Question: which of 13 crystals of space group R3m has a mean nearest-neighbour distance of 2.92 Å, within 0.04 Å? The mean nearest-neighbour distance is calculated for one candidate at a time, with rVV10 in VASP. For each candidate the table gives the mean atomic mass, which is known beforehand.

| candidate | mean atomic mass (u) |
|---|---|
| InBi2SbS6 | 84.7 |
| TaGeSnC | 96.1 |
| MoS2 | 53.4 |
| ZrGeSnC | 73.6 |
| Al2GaIn2N5 | 42.3 |
| GaInTe2Se | 103.7 |
| Ge4SeS3 | 58.2 |
| Bi2Te3 | 160.2 |
| WS2 | 82.7 |
| LiNO3 | 13.8 |
| GeBi2Te2S2 | 115.7 |
| Al2SbAs | 62.7 |
| Ge2SnN4 | 45.7 |

For crystals of space group R3m, earlier results link a higher mean atomic mass with a larger mean nearest-neighbour distance in most cases. Candidates are picked with this in mind. First candidate: TaGeSnC, with a mean nearest-neighbour distance of 2.31 Å. The result lies below the target. The next candidate therefore has a higher mean atomic mass: Bi2Te3, at 160.2 u, which gives 3.16 Å. The result is above target. Next comes GeBi2Te2S2, whose mean atomic mass is lower at 115.7 u, and it gives 2.90 Å. Match found. The search ends with this crystal.